**Identifying a crystal with a specified band gap among crystals of space group P2/m that contain oxygen**

Which of 12 crystals of space group P2/m that contain oxygen has a band gap of 1.409 eV, to within 0.100 eV? To answer this, candidates are calculated one after another with RPBE, using GPAW. The structures used here were relaxed beforehand with PBEsol. The known values of mean atomic mass for the candidates are collected in the table below.

```
candidate  mean atomic mass (u)
WGe4PbO8                     58
CrWMoO9                      40
ZrWGe4O8                     50
Mg4GaCuO6                    27
WSiGe4O8                     45
HfSi3O8                      33
SiGe2SnO8                    35
WGe4SnO8                     52
Si3SnO8                      28
TiSi3O8                      22
Si3GeO8                      24
ReWMoO9                      51
```

For crystals of space group P2/m that contain oxygen, a higher mean atomic mass has mostly been accompanied by a smaller band gap in earlier results. This relation is used to direct the search. The search started from Si3SnO8, for which the calculated band gap is 3.129 eV. The result lies above the target. Accordingly, WSiGe4O8 was selected, whose mean atomic mass of 45 u is higher. Its calculation yielded 0.000 eV. Joining the last two results by a straight line gives a mean atomic mass of about 37 u for the target. Among those left, SiGe2SnO8 (35 u) is nearest, and its result was 1.844 eV. A straight line through the last two results places the target at a mean atomic mass of about 37 u. Of the remaining candidates, CrWMoO9 comes nearest, at 40 u, and it gave 0.000 eV. The search is complete, and it has not produced a match. Taking the results to date and the guiding rule into account, the mean atomic mass of the wanted crystal should be between 35 u and 40 u. The untried candidates do not include any with a value in that interval. The closest result obtained was 1.844 eV, for SiGe2SnO8.